The question for Re3W4 (I4mm) is at which share of W replaced by Ta its lattice parameter c reaches 21.8401 Å, within 0.0040 Å. We answer it with LDA calculations in VASP 6.6.1. Only the settings 0, 5, 12.5 and 25 % are available for runs.

The first run, at 12.5 %, gives 21.8928 Å. That is too high, and one run does not tell us which way to go, so we made a second run at 25 %. It gives 22.0157 Å.

A straight line through the last two runs reaches the target at about 7.1 %. The nearest setting available is 5 %, and it gives 21.8485 Å. The change went the right way but fell short. Moving on to 0 % gives 21.8388 Å. That result falls inside the tolerance, and the search ends after four runs.